## Locating the shear strain between [110] and [001] at which InP (zinc blende) attains a given band gap

We seek the shear strain between [110] and [001] at which the band gap of InP (zinc blende) equals 0.512 eV to within 0.007 eV. The calculations use PBE+D3(BJ) as implemented in CP2K 2026.2. Runs are limited to 0, +1.2, +2.4 and +3.6 %, and no intermediate settings are available.

The first run, at 0 %, gives 0.548 eV. A value that is too high at the outermost setting leaves only one direction for the search. The next run therefore used +2.4 %, and the value obtained was 0.464 eV.

Drawing a straight line through the two most recent points gives about +1.0 % for the target. The closest setting we can use is +1.2 %, and it yields 0.507 eV. This agrees with the target of 0.512 eV within the tolerance, and the search ends after three runs.